The question is which of 13 films with (0001) faces reaches an ionisation energy of 4.2 eV, with a tolerance of 0.1 eV. PBEsol calculations in GPAW 26.7.0 test one candidate at a time.

Earlier calculations supply the mean nearest-neighbour distance for all candidates, which are listed here.

```
candidate,crystal structure,film,mean nearest-neighbour distance (Å)
Ge4Br(0001),–,"13 Å, H-capped, Br at the surface",2.4010
B6As(0001),R-3m,7.9 Å,1.7450
Na3Sb(0001),P6_3/mmc,4.7 Å,3.0416
SrCd2As2(0001),P-3m1,22.0 Å,2.7681
Lu2O3(0001),P-3m1,17.2 Å,2.2169
SiO2(0001),P3_121,9.1 Å,1.6029
Ge4F(0001),–,"13 Å, H-capped, F at the surface",2.1747
Y2O3(0001),R-3c,7.5 Å,2.1407
Ge15P2N18(0001),–,"8 Å, P at the surface",1.8392
CaMg2Bi2(0001),P-3m1,22.8 Å,2.9587
In2O3(0001),R-3c,7.3 Å,2.0636
Sn3N4(0001),P6_3/m,5.2 Å,2.0065
Al2S3(0001),R-3c,8.2 Å,2.3634
```

Within films with (0001) faces, mean nearest-neighbour distance and ionisation energy mostly move in opposite directions in earlier results, with a larger mean nearest-neighbour distance giving a lower ionisation energy. This guides which candidate comes next. The first calculation, for In2O3(0001), gives 6.7 eV. That is too high, so a crystal with a larger mean nearest-neighbour distance comes next: CaMg2Bi2(0001), with 2.9587 Å. It gives 3.8 eV. A straight line through the last two results puts the target at a mean nearest-neighbour distance of about 2.8352 Å. Of those left, SrCd2As2(0001) comes nearest (2.7681 Å), and it gives 4.2 eV. Its result matches the target of 4.2 eV within the tolerance, and the search stops after three runs.